Which of 12 crystals that contain platinum has an elastic constant C12 of 117.74 GPa, within 4.00 GPa? The elastic constant C12 is calculated with SevenNet-0 in SevenNet, one candidate at a time.

For each candidate, the formation energy is known from earlier calculations. The table shows these values.

| candidate | structure | formation energy (eV/atom) |
|---|---|---|
| Ni3PtSi2 | P-3m1 | −0.56 |
| Co2NiPt | I4/mmm | −0.06 |
| Al6CoPt3 | P3m1 | −0.87 |
| Al2Pt | antifluorite | −0.95 |
| Fe2Co3Ni2Pt7 | P4mm | −0.08 |
| CoNi3Pt8 | Pm-3m | 0.22 |
| PtGeF6 | R-3m | −1.42 |
| PdPtSi | half-Heusler | −0.72 |
| PtIrO4 | P-42_1m | −0.64 |
| Ga2Pt8Te | P4/mmm | −0.34 |
| Al2Pt8Te | P4/mmm | −0.54 |
| SrPt6B2 | P6/mmm | −0.51 |

Earlier results for crystals that contain platinum show that a higher formation energy mostly goes with a higher elastic constant C12. This guides the choice among these candidates. PtGeF6 is calculated first and gives 8.22 GPa. Since the result is too low, the next choice is PtIrO4, with a higher formation energy of −0.64 eV/atom. The calculation gives 209.63 GPa. By a linear estimate, the target corresponds to a formation energy of about −1.00 eV/atom. Among those left, Al2Pt (−0.95 eV/atom) is closest. The calculation gives 112.29 GPa. Drawing a straight line through the last two points gives a formation energy near −0.93 eV/atom. Al6CoPt3, at −0.87 eV/atom, is the nearest remaining choice. It yields 116.64 GPa. Its result lies within the tolerance of the target value, 117.74 GPa. This crystal is the one sought.